For AlN (wurtzite), the task is to find the share of Al replaced by B at which the mean nearest-neighbour distance equals 1.60 Å to within 0.01 Å. The runs below are PBE calculations done in Quantum ESPRESSO. Calculations are available at 0, 25, 50, 75 and 100 % and at no other settings.

The search begins with a run at 25 %, which gives 1.74 Å. We are above the target, but one run cannot tell us the direction. A second run at 50 % gives 1.67 Å. Following a straight line through the last two points, the target should lie near 75 %. So the next run is at 75 %, the closest setting, and gives 1.60 Å. Since this is close enough to 1.60 Å, the search is complete.